### Selecting a crystal with a target minimum direct gap from crystals of three elements

We searched 15 crystals of three elements for a crystal whose minimum direct gap equals 2.73 eV to within 0.20 eV, calculating one candidate at a time with PBE0@PBE in GPAW 26.7.0. These calculations were performed on structures previously relaxed with PBEsol.

The table below lists the mean atomic mass, known in advance for each candidate.

| candidate | structure | mean atomic mass (u) |
|---|---|---|
| YHSe | P-6m2 | 56.3 |
| AlGaO3 | R3 | 28.9 |
| Zn3CdO4 | Cm | 46.6 |
| Hf3Sn3N8 | R-3m | 71.7 |
| AlInP2 | P-4m2 | 50.9 |
| Si3SnO8 | C2 | 27.6 |
| Cs2TeI6 | Fm-3m | 128.3 |
| TlAsI4 | Cmmm | 131.2 |
| GaInO3 | R32 | 46.5 |
| SrCaF4 | P4/mmm | 33.9 |
| Hf3SiO8 | C2/m | 57.6 |
| Ca3AsCl3 | Pm-3m | 43.1 |
| LuTaO4 | P-4m2 | 70.0 |
| HfSnO4 | I4_1/a | 60.2 |
| TaBO4 | I4_1/amd | 42.6 |

For crystals of three elements, previous results indicated that a higher mean atomic mass was mostly accompanied by a smaller minimum direct gap. This trend was used to choose the next candidate.

The initial candidate, Hf3SiO8, gave a minimum direct gap of 5.38 eV. As the last result was too high, the search moved to a higher mean atomic mass and took Hf3Sn3N8 (71.7 u), giving 3.68 eV. Since the value exceeded the target, the next candidate had a higher mean atomic mass. This was Cs2TeI6 (128.3 u), which gave 2.81 eV. This crystal was therefore the one sought, and the search ended.